### Search among crystals that contain tin for a crystal with the wanted formation energy

This search looks for a crystal with a formation energy of -2.3694 eV/atom, within 0.1000 eV/atom, among 11 crystals that contain tin. Each candidate in turn gets a PBE calculation in VASP. For all candidates, the mean atomic mass is available beforehand, as listed below.

| candidate | structure | mean atomic mass (u) |
|---|---|---|
| GeSnO4 | Pmmm | 42.6 |
| ScZr4Ni5Sn5 | R3m | 86.5 |
| In2Ag4SnSb | Pmm2 | 112.7 |
| Lu3MnFe2Sn6 | Cmmm | 117.0 |
| Ge3Sn | Cm | 84.1 |
| Cu2AuPdSn2 | Cmmm | 111.3 |
| TiSnO4 | Pmn2_1 | 38.4 |
| Si3SnO8 | C2/m | 27.6 |
| Li2WSnO6 | R3 | 41.2 |
| Ge3SnSb4 | P-3m1 | 103.0 |
| Al4Sn | I4/mmm | 45.3 |

Among crystals that contain tin, a higher mean atomic mass mostly goes with a higher formation energy, according to earlier results. The search uses this to choose among the candidates. For the first candidate, Li2WSnO6, the calculation yields a formation energy of -2.0245 eV/atom. To bring the result down toward the target, we choose a lower mean atomic mass: Si3SnO8 with 27.6 u, giving -2.2759 eV/atom. The search therefore ends with this crystal as the one sought.